The task is to find, among 14 aluminium-doped crystals, one whose substitution energy is 1.11 eV, within 0.10 eV. I calculate candidates one by one with PBEsol in VASP. The change in volume per atom of each candidate is known from earlier calculations and appears in the table below.

| candidate | crystal structure | defect | change in volume (%) |
|---|---|---|---|
| Mg2Hg | Pnma | Al-doped, cell of 24 atoms | 0.04 |
| ZnBeO2 | I-42d | Al-doped, cell of 32 atoms | 0.71 |
| InSb | zinc blende | Al-doped, cell of 32 atoms | −1.04 |
| HfGeO4 | I4_1/a | Al-doped, cell of 24 atoms | −0.14 |
| NbZn3 | Cu3Au type | Al-doped, cell of 32 atoms | 0.19 |
| ZnCdSiGeO6 | R3 | Al-doped, cell of 40 atoms | −1.27 |
| ZnS | R3m | Al-doped, cell of 30 atoms | 1.12 |
| PdIrGe | P4/nmm | Al-doped, cell of 24 atoms | −0.14 |
| In2S3 | P6_1 | Al-doped, cell of 30 atoms | −1.51 |
| ZnCo2S4 | spinel | Al-doped, cell of 28 atoms | 0.01 |
| Si3Ge3N8 | R-3m | Al-doped, cell of 28 atoms | 1.15 |
| Mg5ZnO6 | C2/m | Al-doped, cell of 24 atoms | 1.76 |
| NiSi | Pmmn | Al-doped, cell of 32 atoms | 0.47 |
| RuSi | P2_13 | Al-doped, cell of 32 atoms | 0.28 |

I let earlier results for aluminium-doped crystals guide the choice. In those, the substitution energy is mostly higher where the change in volume per atom is larger.

For Al-doped PdIrGe, the first candidate, the substitution energy comes out at −0.41 eV. That is too low, so I take a crystal with a larger change in volume per atom next: Al-doped Si3Ge3N8, whose change in volume per atom is 1.15 %. It gives 1.06 eV. It falls within the tolerance, so this crystal is the one, found after two runs.